### Tuning the lattice parameter a of CaZn2SbN (Pmmm) by pressure

I searched for the pressure that gave CaZn2SbN (Pmmm) a lattice parameter a of 3.254 Å within 0.004 Å, calculating each setting with PBEsol in GPAW. Only the settings 0, 1.5, 3 and 4.5 GPa were available for runs, so I could not check anything in between.

The first run, at 4.5 GPa, gave 3.232 Å. Since pressure usually shortens the lattice parameters and the current value was too low, the next run went to 3 GPa. That run gave 3.255 Å. Since that was close enough to 3.254 Å, no further runs were needed. Interpolating between the runs, exactly 3.254 Å would have been reached at about 3.07 GPa.